The question here is which of 8 crystals that contain barium has a band gap of 3.3 eV, within 0.1 eV. The band gap is calculated for one candidate at a time with HSE06 in VASP.

For all candidates the mean atomic mass is known in advance, as the following table shows.

```
candidate                 mean atomic mass (u)
BaO (rock salt)                             77
BaTe (rock salt)                           132
BaS (WC type)                               85
KBaI3 (cubic perovskite)                   111
BaTe (CsCl type)                           132
BaS (rock salt)                             85
BaS (NiAs type)                             85
BaTe (P6_3/mmc)                            132
```

For crystals that contain barium, a higher mean atomic mass has mostly been found together with a smaller band gap in earlier results. The search uses this to decide which candidate to calculate next.

Starting the search, BaS (WC type) is calculated first and gives 2.9 eV. Since the result lies below the target, a crystal with a lower mean atomic mass is taken next: BaO, at 77 u, which gives 3.3 eV. This crystal satisfies the target within the tolerance, which ends the search after two runs.